### The band gap of crystals of space group Cm and the search for a target value

In this section I try to find which of 13 crystals of space group Cm has a band gap of 0.5 eV to within 0.1 eV, calculating the band gap of one candidate after another with PBE+D3 in SIESTA.

The formation energy of each candidate is already known from earlier calculations and is listed in the table below.

```
candidate    formation energy (eV/atom)
BiSbTe2S                          -0.25
Na4SiGeO6                         -2.17
MgZnSe2                           -0.95
Ga5SbAs4                          -0.32
AlGaInN3                          -0.73
BiSbTe2Se                         -0.26
Cd5Pb3Te8                         -0.33
Mg3Cd4Te6Se                       -0.60
In4SbAsP2                         -0.19
AlGaInAs3                         -0.36
AlGaIn2Sb4                        -0.13
In5SbAs4                          -0.22
Al5SbAs4                          -0.42
```

Among crystals of space group Cm, previous results suggest that when the formation energy is higher, the band gap is mostly smaller, so this relation was used to select candidates.

The search begins with In5SbAs4, for which the calculation gives 0.0 eV.

The result is too low, which points to a lower formation energy. The next candidate is therefore Al5SbAs4, with a formation energy of -0.42 eV/atom, and it gives 1.2 eV.

Drawing a straight line through the last two results, the target would be reached at a formation energy of about -0.30 eV/atom, so the nearest remaining candidate, Ga5SbAs4 (-0.32 eV/atom), was calculated next and gives 0.0 eV.

Because the last result is too low, AlGaInAs3 was taken next, as its formation energy of -0.36 eV/atom is lower, and the calculation gives 0.3 eV.

Over four runs, no crystal with the desired properties turned up. According to the guiding rule and the values computed along the way, the formation energy of the wanted crystal ought to lie between -0.42 eV/atom and -0.36 eV/atom, but none of the remaining candidates does. The nearest value we reached was AlGaInAs3's, at 0.3 eV.